Choice of biaxial strain in the (110) plane for a set volume per atom of AlIn2As3 (I-4m2)

This entry seeks the biaxial strain in the (110) plane at which AlIn2As3 (I-4m2) has a volume per atom of 27.114 Å³. A deviation of 0.050 Å³ is accepted. The runs use PET-OMat-S in UPET. Each run must use one of the settings -3.6, -2.4, -1.2 and 0 %.

A first calculation at 0 % yields 27.427 Å³. It is known that stretching a crystal usually gives it more volume. The value reached so far is too high. The next run therefore uses −2.4 %. Its result is 26.739 Å³. The last two runs define a straight line. It meets the target at about −1.1 %. At −1.2 %, the nearest setting, the value is 27.084 Å³. This is close enough to the target. No further runs are needed.